On finding a specified Debye temperature among crystals that contain barium

The target is a Debye temperature of 394 K, with a tolerance of 7 K, and the candidates are 12 crystals that contain barium. Their Debye temperature is calculated individually with rigid-ion Morse in LAMMPS.

The mean atomic mass of each candidate is already known and is listed in the following table.

```
candidate              mean atomic mass (u)
Ba2SrZr3O9 (Cmmm)                      52.0
Ba2SrZr2SnO9 (Cmmm)                    53.8
BaSrZrTiO6 (P4_2/mmc)                  46.0
Ba2SrTi3O9 (P-3m1)                     43.3
Ba2ZrO4 (I4/mmm)                       61.4
Ba3Ti2SnO9 (P4/mmm)                    51.4
BaSrZr2O6 (I-42m)                      50.3
Ba2CaSn3O9 (Cmmm)                      54.3
Ba3Zr2O7 (I4/mmm)                      58.9
Ba4TiSn3O12 (Im-3m)                    57.3
Ba6SiGeO10 (I-42m)                     60.3
BaSrZrTiO6 (Pmmm)                      46.0
```

Among crystals that contain barium, a higher mean atomic mass has mostly gone with a lower Debye temperature in earlier results, and the choice is made accordingly.

The search begins with Ba2SrZr3O9. Its Debye temperature is 564 K. Since the value is too high, the search moves to a higher mean atomic mass and takes Ba2ZrO4 (61.4 u), which yields 390 K. The crystal sought has thereby been found, after two runs in total.